The target is a mean nearest-neighbour distance of 2.519 Å ± 0.001 Å for NiCu (I4_1/amd). The biaxial strain in the (001) plane is varied, and each setting is evaluated with MACE-MPA-0 in MACE 0.3.16. Runs can be carried out at 0, +0.75, +1.5 and +2.25 % and at no other settings.

An initial calculation at 0 % resulted in 2.523 Å.
A value that was too high was obtained with the first run, which used an extreme setting. Settings on one side only are left to be tried. +1.5 % was run next and yielded 2.517 Å.
A straight line through the last two runs reaches the target at about +1.00 %. The nearest available setting, +0.75 %, gave 2.520 Å.
This is within the tolerance of the target, and the search was ended after three runs.